The question for this entry: at which biaxial strain in the (001) plane does the mean nearest-neighbour distance of Mg2ZnCdTe4 (Cm) reach 2.7433 Å, within 0.0020 Å? We answer it with r2SCAN calculations in VASP. Only -1.5, 0, +1.5 and +3 % are available as settings for a run.

Our first setting is 0 %. It gives 2.7306 Å. Our last value was too low, and since stretching a crystal usually moves its atoms apart, we know where to look next. The run at +3 % gives 2.7578 Å. A straight line through the last two runs reaches the target at about +1.4 %. The nearest setting we can use is +1.5 %, and it gives 2.7446 Å. That meets the target: at +1.5 % the result is 2.7446 Å, after three runs in total.